Task: pick out, from 14 films with (110) faces, one with a band gap of 3.49 eV (within 0.20 eV). The band gap comes from r2SCAN+D3(BJ)-ATM runs in the unnamed plane-wave code, one crystal per run.

Below is the mean nearest-neighbour distance for each candidate. These values come from earlier calculations.

| candidate | crystal structure | film | mean nearest-neighbour distance (Å) |
|---|---|---|---|
| HfSiO4(110) | I4_1/amd | 7.0 Å | 1.7140 |
| Bi2SeO6(110) | Ccce | 5.3 Å | 1.8621 |
| ScInN2(110) | P4/mmm | 9.2 Å | 2.2220 |
| ZrO2(110) | P2_1/c | 3.6 Å | 1.9832 |
| NbN(110) | I4_1md | 17.5 Å | 2.1776 |
| Mg3Zn2O5(110) | I4/mmm | 6.4 Å | 2.0939 |
| ThSiO4(110) | I4_1/amd | 12.6 Å | 1.7536 |
| Sr2ZnAsP(110) | Cmc2_1 | 4.1 Å | 2.5746 |
| Sc3InN4(110) | P4/mmm | 4.6 Å | 2.1536 |
| BSbO4(110) | I4_1/amd | 4.4 Å | 1.5992 |
| MoO2(110) | fluorite | 8.7 Å | 2.0619 |
| Rb2Se(110) | antifluorite | 23.0 Å | 3.4263 |
| InAgSe2(110) | I-42d | 8.6 Å | 2.5609 |
| Sc4InN5(110) | I4/mmm | 9.1 Å | 2.1959 |

Among films with (110) faces, a larger mean nearest-neighbour distance mostly goes with a smaller band gap. We use this to choose the next candidate. First up is Mg3Zn2O5(110), with a result of 2.78 eV. Too low. The next candidate should have a smaller mean nearest-neighbour distance. We take Bi2SeO6(110) (1.8621 Å), which gives 3.52 eV. That is the crystal we wanted. It took two runs.